Screening films with (010) faces for a target minimum direct gap

Which of 11 films with (010) faces has a minimum direct gap of 0.47 eV, within 0.10 eV? We calculated the minimum direct gap with PBEsol in VASP 6.6.1, one candidate at a time.

As a starting point, the table below lists the mean nearest-neighbour distance of each candidate as obtained in earlier calculations.

<table>
<tr><th>candidate</th><th>crystal structure</th><th>film</th><th>mean nearest-neighbour distance (Å)</th></tr>
<tr><td>Sc2AlIn3N6(010)</td><td>C2/m</td><td>14.4 Å</td><td>2.15</td></tr>
<tr><td>HfSnO4(010)</td><td>–</td><td>7 Å, O at the surface</td><td>2.00</td></tr>
<tr><td>Ga2In3AsP4(010)</td><td>Imm2</td><td>8.1 Å</td><td>2.44</td></tr>
<tr><td>Mg3Zn2O5(010)</td><td>Immm</td><td>4.2 Å</td><td>2.11</td></tr>
<tr><td>Cd4Te2SeS(010)</td><td>Cm</td><td>8.8 Å</td><td>2.59</td></tr>
<tr><td>KCSN(010)</td><td>Pbcm</td><td>9.9 Å</td><td>1.70</td></tr>
<tr><td>Ag2Te(010)</td><td>P2_1/c</td><td>6.6 Å</td><td>2.71</td></tr>
<tr><td>Al2PN(010)</td><td>Cm</td><td>15.6 Å</td><td>1.99</td></tr>
<tr><td>LaBO3(010)</td><td>–</td><td>8 Å, O at the surface</td><td>1.57</td></tr>
<tr><td>Ga4InP5(010)</td><td>Cm</td><td>3.9 Å</td><td>2.31</td></tr>
<tr><td>Na3BiO4(010)</td><td>P2/c</td><td>13.4 Å</td><td>2.19</td></tr>
</table>

Earlier results establish a tendency within films with (010) faces: those with a larger mean nearest-neighbour distance mostly have a smaller minimum direct gap. The candidates were chosen with this in mind. The search started with Ga2In3AsP4(010), whose minimum direct gap comes out as 1.06 eV. As the result exceeds the target, we turned to a crystal with a larger mean nearest-neighbour distance, namely Cd4Te2SeS(010) (2.59 Å), which yields 1.38 eV. Contrary to the rule of thumb, the result for Cd4Te2SeS(010) moved away from the target, indicating that the mean nearest-neighbour distance is not the only factor. Since the result is too high, Ag2Te(010), whose mean nearest-neighbour distance is larger at 2.71 Å, was calculated next, giving 0.48 eV. The result lies within the tolerance, and this crystal is therefore the one sought.